**Finding the share of Pt replaced by Ni that gives Pt (fcc) a chosen net spin moment per atom**

What share of Pt replaced by Ni gives Pt (fcc) a net spin moment per atom of 0.61 μB, within 0.01 μB? PBE calculations in VASP 6.6.1 provide the answer. Calculations are available only at 25, 50, 75 and 100 %.

At 100 %, the first run gives 0.64 μB. At the first setting, which lies at one end of those available, the value is too high. It follows that the next candidate is 75 %. This run gives 0.61 μB. This meets the target of 0.61 μB within the tolerance after two runs.